At which pressure does the volume per atom of GeBi3SbTe7 (P3m1) come to 30.25 Å³, within 0.10 Å³? This is determined with rev-vdW-DF2 in VASP. Calculations are available for 0, 1, 2 and 4 GPa only.

At 0 GPa, the first run yields 32.90 Å³.

So far the value is too high. 1 GPa is tried next, since pressure lowers the volume per atom. It gives 32.06 Å³.

A straight line through the last two runs reaches the target at about 3.2 GPa. The nearest available setting, 4 GPa, gives 30.25 Å³.

The target is thus met within the tolerance after three runs.